## Density of states near the Fermi level among films that contain zirconium

Here the target is a density of states near the Fermi level of 0.387 states/eV per atom, within 0.030 states/eV per atom. There are 10 films that contain zirconium to choose from. We work through them one at a time with PBE in VASP.

The table shows the mean nearest-neighbour distance for every candidate, taken from earlier calculations.

```json
[
  {"candidate": "ZrCoP2(100)", "crystal structure": "P4/nmm", "film": "3.6 Å", "mean nearest-neighbour distance (Å)": 2.2920},
  {"candidate": "Zr9AlCd2(111)", "crystal structure": "–", "film": "8 Å, Cd at the surface", "mean nearest-neighbour distance (Å)": 3.0168},
  {"candidate": "ZrIr3(111)", "crystal structure": "Cu3Au type", "film": "11.5 Å", "mean nearest-neighbour distance (Å)": 2.7643},
  {"candidate": "ZrPtGe2(010)", "crystal structure": "Pmn2_1", "film": "12.5 Å", "mean nearest-neighbour distance (Å)": 2.6230},
  {"candidate": "ZrTiN(010)", "crystal structure": "Cmmm", "film": "11.5 Å", "mean nearest-neighbour distance (Å)": 2.1463},
  {"candidate": "ZrTa2C3(001)", "crystal structure": "Immm", "film": "19.3 Å", "mean nearest-neighbour distance (Å)": 2.2316},
  {"candidate": "ZrHf5N6(100)", "crystal structure": "C2/m", "film": "14.5 Å", "mean nearest-neighbour distance (Å)": 2.2202},
  {"candidate": "ZrTi2N3(010)", "crystal structure": "Immm", "film": "8.8 Å", "mean nearest-neighbour distance (Å)": 2.0964},
  {"candidate": "ZrNbSi2(11-20)", "crystal structure": "R-3m", "film": "7.4 Å", "mean nearest-neighbour distance (Å)": 2.5427},
  {"candidate": "Zr2TiNiSi4(100)", "crystal structure": "–", "film": "8 Å, Ni at the surface", "mean nearest-neighbour distance (Å)": 2.4692}
]
```

Earlier work on films that contain zirconium helps here. In those crystals, the density of states near the Fermi level mostly rises as the mean nearest-neighbour distance rises. So we pick candidates accordingly. First up is ZrNbSi2(11-20), with a result of 0.683 states/eV per atom. Too high. The next candidate should have a smaller mean nearest-neighbour distance. We take ZrCoP2(100) (2.2920 Å), which gives 0.475 states/eV per atom. Drawing a straight line through the last two results suggests a mean nearest-neighbour distance of about 2.1859 Å. Next is ZrHf5N6(100), which comes nearest with 2.2202 Å. It returns 0.383 states/eV per atom. The search ends here. This crystal is the one.